Which biaxial strain in the (0001) plane gives WS2 (P6_3/mmc) an effective hole mass of 0.592 mₑ within 0.008 mₑ? Calculations with LDA (VWN) in FLEUR answer this. The calculations start from structures that had already been relaxed with rVV10. Runs are restricted to -1.5, 0, +1.5 and +3 %, with no intermediate settings possible.

Starting from 0 % gives 0.682 mₑ. The result is above the target. A run at −1.5 % shows which way to move, giving 0.752 mₑ.

A straight line through the two latest results crosses the target at roughly +1.9 %. With +1.5 % as the nearest available setting, the run gives 0.632 mₑ. A linear estimate from the last two points gives about +2.5 %. The closest setting available, +3 %, gives 0.595 mₑ. That matches the target of 0.592 mₑ within the tolerance, and the search stops here.